Screening of crystals that contain sodium for a given elastic constant C33

Objective: an elastic constant C33 of 29.5 GPa ± 4.0 GPa among 9 crystals that contain sodium. Method: AM05 in SIESTA, one candidate per run. Starting point: volume per atom per candidate, from earlier calculations.

```
candidate          volume per atom (Å³)
NaLiHgTe2 (P-4m2)                 30.10
NaAu2 (P6/mmm)                    18.84
NaMgBi (P4/nmm)                   28.98
NaCaLaCl6 (P312)                  28.22
Na3AgO2 (R-3m)                    19.82
NaCaLaBr6 (P312)                  33.03
NaAg2 (P6/mmm)                    19.11
NaIn2 (P6/mmm)                    25.91
NaMgSb (P4/nmm)                   27.39
```

In earlier results for crystals that contain sodium, volumes per atom and elastic constants C33 mostly moved in opposite directions: a larger volume per atom, a lower elastic constant C33. This trend guides the selection here. The search begins with NaAu2, for which the result is 183.3 GPa. Too high. Moving to a larger volume per atom, NaCaLaBr6 (33.03 Å³) is calculated and yields 31.0 GPa. The search ends here with this crystal. Total: two runs.